Screening crystals that contain silicon for a target Debye temperature

The question is which of 12 crystals that contain silicon has a Debye temperature of 523 K, within 20 K. The Debye temperature is calculated for one candidate at a time with SevenNet-0 in SevenNet.

Known in advance, the mean atomic mass of the candidates is shown below.

```
candidate           mean atomic mass (u)
Zn2SiSnO6 (R3)                      37.4
HfSi2C3 (P3m1)                      45.1
Al4SiSnO10 (Amm2)                   25.9
LuScSi2O7 (C2/m)                    35.3
LaYSi2O7 (C2)                       36.0
Al2Ga2SiO8 (Cm)                     26.9
Si9C (I-4)                          26.5
LiCo2Si (Heusler)                   38.2
CoRuSi2 (P4/mmm)                    54.0
Ag2HgSiTe2SeO (Cm)                  99.3
Si2GeSnO8 (P2/m)                    31.3
LiIr2Si (Heusler)                  104.9
```

The choice draws on earlier results for crystals that contain silicon: those with a higher mean atomic mass mostly show a lower Debye temperature.

1. The search opens with Al2Ga2SiO8, which gives 674 K.
2. With the result too high, CoRuSi2 is chosen for its higher mean atomic mass of 54.0 u. It yields 354 K.
3. From a linear estimate through the last two results, the target lies near a mean atomic mass of 39.7 u. The closest remaining candidate is LiCo2Si, at 38.2 u, which gives 501 K.
4. A straight line through the last two results puts the target at a mean atomic mass of about 35.8 u. Of those left, LaYSi2O7 comes nearest (36.0 u), and it gives 455 K.
5. The result for LaYSi2O7 moved away from the target, against the rule of thumb, so the mean atomic mass is not all that counts. The search continues. With the result too low, Si2GeSnO8 is chosen for its lower mean atomic mass of 31.3 u. It yields 777 K.
6. Too high. Next comes LuScSi2O7, whose mean atomic mass is higher, at 35.3 u, and its result is 532 K.

That value lies close enough to 523 K, and this crystal ends the search after six runs.